For Ni3Cu3Sn2 (Amm2), the question is what biaxial strain in the (100) plane gives an in-plane stress of 4.2 GPa, within 0.5 GPa. Runs at different settings were calculated in MACE with MACE-MPA-0. Only a fixed set of settings is available for the runs, namely -2.4, -1.2, +1.2 and +2.4 %.

At -2.4 %, the first calculation gives -5.9 GPa. The current result is too low. From physics it is known that more stretching needs more tensile stress. Following this, the next run used +1.2 % and gave 2.2 GPa. From the last two runs, a straight line would reach the target near +2.1 %. Since the nearest available setting is +2.4 %, the next run uses it and gives 4.0 GPa. Since this lies within the tolerance, no further runs are needed.